### A target minimum direct gap among crystals that contain indium

Goal: find, among 8 crystals that contain indium, a crystal whose minimum direct gap is 3.4 eV within 0.1 eV. Calculations use HSE06 in VASP, one candidate at a time. Before these calculations, all crystal structures had been relaxed with PBE.

Already available for every candidate is the mean atomic mass, listed here.

```
candidate    structure  mean atomic mass (u)
ScIn2BN4            Pm                  42.7
GaIn4AsP4         Imm2                  72.8
Al2GaIn2Sb5       Imm2                  96.2
Sc3InN4           Cmmm                  38.2
GaInSbAs           R3m                  95.3
Al2InBN4            Pm                  29.5
AlIn6Sb7            R3                 112.0
AlIn2N3         Cmc2_1                  49.8
```

Guiding the choice: in earlier results for crystals that contain indium, those with a higher mean atomic mass mostly had a smaller minimum direct gap. Starting with ScIn2BN4, the result is 1.9 eV. Below target, so the next pick is Al2InBN4, whose mean atomic mass, 29.5 u, is lower. Result: 3.4 eV. This is the crystal we were looking for, so the search stops here.